Crystals that contain indium: selection by effective hole mass

Among 10 crystals that contain indium, one is sought whose effective hole mass equals 0.19 mₑ within 0.02 mₑ. Each candidate is calculated in turn with PBEsol in GPAW. Earlier calculations give the band gap of each candidate, as listed in the following table.

| candidate | band gap (eV) |
|---|---|
| AlIn4SbP4 (I-4) | 0.8 |
| Al6GaInAs8 (P1) | 1.2 |
| Al2In2Se3S3 (C2) | 0.7 |
| InAlN2 (Pmn2_1) | 1.1 |
| GaInCdSe4 (I-4) | 1.1 |
| ScInO3 (R32) | 2.9 |
| Al2In3As2P3 (Cm) | 0.9 |
| Al2InN3 (Cmc2_1) | 2.2 |
| In2CdGeP4 (I-42m) | 0.7 |
| Li2GaInTe4 (I-4) | 1.6 |

The choice is guided by earlier results for crystals that contain indium, in which a larger band gap was mostly accompanied by a larger effective hole mass.

The first calculation is made for Li2GaInTe4 and yields 0.36 mₑ.

Since the result is above the target, a crystal with a smaller band gap is chosen next. This is Al6GaInAs8, whose band gap is 1.2 eV, and its result is 0.19 mₑ.

This crystal meets the target of 0.19 mₑ within the tolerance, and the search ends after two runs.